Choosing the thickness of a film with (010) faces that gives Al2GaN3 (Imm2) a target band gap

Here is a search problem. For Al2GaN3 (Imm2), at which thickness of a film with (010) faces does the band gap come to 2.229 eV within 0.030 eV? The runs use PBE+D3(BJ) in CP2K. For this exercise, a calculation can be done at 4.7, 9.4, 14.1 and 18.7 Å, but not in between or beyond these values.

We start at 4.7 Å. The result is 1.560 eV. We began at one end of the range and got a value below the target. The search can only continue in one direction now. Trying 14.1 Å gives 2.318 eV. Now the target is bracketed by 4.7 Å and 14.1 Å. We pick 9.4 Å, between the two, and get 2.247 eV. This is within the tolerance. The answer is 9.4 Å, with 2.247 eV, found after three runs.